### Finding the share of Sn replaced by Sb that gives InAuSn (Amm2) a chosen volume per atom

Our task is to find the share of Sn replaced by Sb at which InAuSn (Amm2) has a volume per atom of 24.86 Å³, within 0.04 Å³. Calculations with r2SCAN, run in VASP, will answer it. The choice is restricted to 0, 25, 50, 75 and 100 %, since these are the only settings at which a run can be made.

At 25 %, the starting point, the result is 24.66 Å³. The value is too low, but from one run we cannot tell the direction. So we try 75 %, which gives 25.03 Å³. By a straight-line estimate from the two latest runs, we need about 52 %. The closest setting is 50 %, which gives 24.85 Å³. The search is finished, since this value is close enough to 24.86 Å³. It took three runs.

For reference, every run from the steps above is collected in the following table, in the order in which it was made.

| share replaced (%) | volume per atom (Å³) |
|---|---|
| 25 | 24.66 |
| 75 | 25.03 |
| 50 | 24.85 |